Searching crystals of space group P3m1 for a given Fermi velocity

Problem: which of the 17 crystals of space group P3m1 has a Fermi velocity of 8.186 ×10⁵ m/s, to within 0.300 ×10⁵ m/s? The Fermi velocity is calculated with optB86b-vdW in VASP 6.6.1, one candidate at a time.

From earlier calculations, the volumes per atom of the candidates are as follows.

| candidate | volume per atom (Å³) |
|---|---|
| CuPtIrRu | 13.980 |
| VMoC | 11.597 |
| AlRu | 14.333 |
| AlRh | 14.488 |
| InAgAuPd | 17.974 |
| HfTeSe | 27.403 |
| CuAgIrRu | 14.305 |
| InCoAgPd | 16.075 |
| TaAlCN | 12.570 |
| NbVC | 12.510 |
| InNiAgPd | 16.156 |
| InCuAgPd | 16.629 |
| FeNiPt | 12.885 |
| AlAg | 16.681 |
| TaVC | 12.368 |
| AlWCN | 11.893 |
| AlCu | 13.777 |

Earlier results for crystals of space group P3m1 show that those with a larger volume per atom mostly have a higher Fermi velocity. This guides the choice. The first candidate is CuAgIrRu. Its Fermi velocity comes out at 4.627 ×10⁵ m/s. Too low, so InAgAuPd is tried next, with its larger volume per atom of 17.974 Å³. Result: 8.867 ×10⁵ m/s. A straight line through the last two results puts the target at a volume per atom of about 17.385 Å³. Of those left, AlAg is nearest (16.681 Å³) and gives 8.806 ×10⁵ m/s. Too high, so InNiAgPd is tried next, with its smaller volume per atom of 16.156 Å³. Result: 4.712 ×10⁵ m/s. Too low. We therefore take InCuAgPd, whose volume per atom is larger (16.629 Å³), and obtain 8.473 ×10⁵ m/s. That is close enough to the target, so this crystal is the answer.